The biaxial strain in the (0001) plane required for the maximum zone-centre phonon frequency without LO shift of MgGeN2 (R-3m) to reach 651.34 cm⁻¹, within a tolerance of 3.00 cm⁻¹, is located by a series of PBEsol runs in VASP 6.6.1. No settings other than -2, -1, 0, +1 and +2 % were available for the calculations.

The search is started at 0 %, where 670.25 cm⁻¹ is obtained. This exceeds the target, and with only one run available the direction of change is unknown. A run at +1 % gives 656.65 cm⁻¹.

The change was in the correct direction yet insufficient. A run further along, at +2 %, yields 641.62 cm⁻¹. No setting meets the tolerance. The neighbouring settings +1 % and +2 % give results either side of the target of 651.34 cm⁻¹, but neither lies close enough. The nearer is +1 %, with 656.65 cm⁻¹, and a straight line between the two results reaches 651.34 cm⁻¹ at about +1.4 %.

A complete list of the runs, in order of execution, is provided in the following table.

```
strain (%)  max. phonon at Γ, no LO shift (cm⁻¹)
0                                         670.25
1                                         656.65
2                                         641.62
```